# Search among crystals of space group Fm-3m for a target shear modulus

The aim was to find which of 11 crystals of space group Fm-3m had a shear modulus of 27.5 GPa, within 2.0 GPa. The shear modulus was calculated for one candidate at a time with PET-OMat-S in UPET 0.3.1. The mean nearest-neighbour distance of each candidate was known from earlier calculations and is listed below.

| candidate | mean nearest-neighbour distance (Å) |
|---|---|
| Rb2WI6 | 3.0700 |
| CsRbCd2Br6 | 3.0337 |
| NbMo3 | 2.7685 |
| CoPt7 | 2.7784 |
| Ti6AgAu | 2.8843 |
| Sc6TlSnB2 | 2.5292 |
| Ca2CoWO6 | 2.1134 |
| Ni6Cu2C | 2.0174 |
| TiMo3 | 2.7319 |
| CuPt7 | 2.7789 |
| Ba2SbAsS6 | 2.6796 |

Candidates were chosen using a trend seen in earlier results for crystals of space group Fm-3m, where a larger mean nearest-neighbour distance mostly came with a lower shear modulus.

The search began with NbMo3, whose shear modulus came out as 92.2 GPa. Being too high, this pointed to a crystal with a larger mean nearest-neighbour distance. The choice was Rb2WI6, with 3.0700 Å, and it gave 4.7 GPa. From the last two results, a straight line pointed to a mean nearest-neighbour distance of about 2.9914 Å. The remaining crystal closest to this was CsRbCd2Br6, with 3.0337 Å. Its result was 10.9 GPa. The value fell short of the target, so the search moved to a smaller mean nearest-neighbour distance, taking CuPt7 (2.7789 Å). It gave 55.0 GPa. A linear estimate from the last two results placed the target near a mean nearest-neighbour distance of 2.9378 Å. The closest remaining candidate was Ti6AgAu, at 2.8843 Å, which gave 26.3 GPa. This crystal satisfied the target within the tolerance, and no further candidates were checked.